# Finding a crystal with a given ionisation energy among films that contain silicon

We have 13 films that contain silicon and want the one with an ionisation energy of 4.55 eV, allowing 0.06 eV. The ionisation energy is calculated with AM05 in SIESTA 5.4.2 for one candidate at a time. The atomic positions and cell shapes were relaxed with PBEsol first. The table below lists the band gap for each candidate, taken from earlier calculations.

```
candidate       crystal structure              film  band gap (eV)
SiGeSn2(11-20)                R3m   6.4 Å, H-capped           1.19
Si3Ge2C(11-20)               P3m1             3.6 Å           0.53
TiPdSi2(010)               Pmc2_1             4.8 Å           0.19
SiSn(010)                      Cm   8.4 Å, H-capped           1.04
ZnSiN2(100)                Pna2_1             7.9 Å           2.20
SiGe(10-10)              wurtzite  10.1 Å, H-capped           0.90
SiGeAs2O(010)                  Cc            12.7 Å           0.89
Si3N4(0001)                P6_3/m             7.3 Å           1.79
SiC(110)              zinc blende  20.0 Å, H-capped           1.40
SiO2(100)                  rutile            10.5 Å           4.47
SnGeSiC(11-20)               P3m1             3.7 Å           0.75
Si2Sn(101)               I4_1/amd  12.0 Å, H-capped           0.56
MgSiN2(010)                Pna2_1            12.9 Å           3.15
```

Among films that contain silicon, earlier results show the ionisation energy mostly rising with the band gap: a larger band gap usually means a higher ionisation energy. This guides the search. The first candidate is SiO2(100), and its ionisation energy comes out as 8.50 eV. The result is above the target. We therefore pick a crystal with a smaller band gap, TiPdSi2(010) (0.19 eV), and get 4.55 eV. That meets the target of 4.55 eV within the tolerance, so this is the crystal we wanted.